# Matching a prescribed density within crystals that contain molybdenum

Among 10 crystals that contain molybdenum, one with a density of 7.92 g/cm³ within 0.20 g/cm³ is sought. Candidates are calculated one after another using PET-OMat-S in UPET.

Already known for all candidates is the mean atomic mass, shown in the table below.

```
candidate   structure  mean atomic mass (u)
TiNbMoN3         Imm2                 46.46
Cr3Mo3Sn2         R32                 85.16
NbMo             Cmm2                 94.43
K4PtMoF12        R-3m                 37.52
Ba2CuMoSe6       I4/m                 90.80
Sr2NiMoO6        I4/m                 42.59
Ba2MnMoO6       Fm-3m                 52.15
ZrIrMo2Si4         Pm                 73.46
TlMo3N          Pm-3m                101.25
AlWMo            I4mm                102.26
```

The choice of candidates rests on a trend seen in earlier results for crystals that contain molybdenum, where a higher mean atomic mass mostly comes with a higher density. The search begins with AlWMo, whose density comes out as 10.81 g/cm³. As the result exceeds the target, the next candidate has a lower mean atomic mass. This is ZrIrMo2Si4, at 73.46 u, which gives 8.13 g/cm³. This is too high, so a crystal with a lower mean atomic mass is taken next: Ba2MnMoO6, whose mean atomic mass is 52.15 u. It gives 6.08 g/cm³. The search ended without a match. The results so far and the rule that guided the search place the wanted crystal at a mean atomic mass between 52.15 u and 73.46 u, but none of the untried candidates lies in that range. The closest result was that of ZrIrMo2Si4, at 8.13 g/cm³.